# Thickness of a film with (001) faces as a means of setting the ionisation energy of CaO (rock salt)

This page records a search for the thickness of a film with (001) faces that brings the ionisation energy of CaO (rock salt) to 4.084 eV (tolerance 0.002 eV), using PBE as implemented in Quantum ESPRESSO. Results can be obtained at 4.8, 9.7, 14.5 and 19.4 Å, but not at intermediate or further settings.

At 9.7 Å, the initial calculation yields 4.057 eV.
Being below the target, the first value does not by itself indicate how to proceed, so 19.4 Å is tried next and gives 4.085 eV.
This value meets the target within the tolerance, and the search is therefore complete.